# Finding the share of Si replaced by Ge that gives TiTaSi4 (Amm2) a target lattice parameter a

The target is a lattice parameter a of 3.5944 Å for TiTaSi4 (Amm2), within 0.0008 Å. We calculate with r2SCAN in the unnamed plane-wave code to locate the share of Si replaced by Ge that gives it. Runs are available at 0, 5, 8.33 and 12.5 % and at no other setting.

A first calculation at 0 % gives 3.5781 Å. The opening run at the edge of the range returns a value below the target. That leaves settings on one side only, and 5 % comes next, with a result of 3.5800 Å. Still short of the target, we push on in the same direction to 8.33 %, which gives 3.5832 Å. The value moves toward the target without reaching it, so the next run goes further, to 12.5 %, and yields 3.5949 Å. That meets the target of 3.5944 Å within the tolerance, and the search stops after four runs. An interpolation between the runs places exactly 3.5944 Å at about 12.32 %.